Finding the biaxial strain in the (10-10) plane that gives InTlN2 (P3m1) the desired volume per atom

The search described below seeks the biaxial strain in the (10-10) plane at which InTlN2 (P3m1) has a volume per atom of 16.384 Å³, within 0.030 Å³, with every run done with PET-MAD-S 1.6 in UPET. Runs are available at -1, 0, +1 and +2 % and at no other settings, which means the setting in question can only be one of these.

The initial run is made at 0 % and gives 16.535 Å³. It is known that stretching a crystal usually gives it more volume. With the current value too high, this pointed the search toward -1 %, and the run there gave 16.365 Å³. The result is within the tolerance of the target, which concludes the search.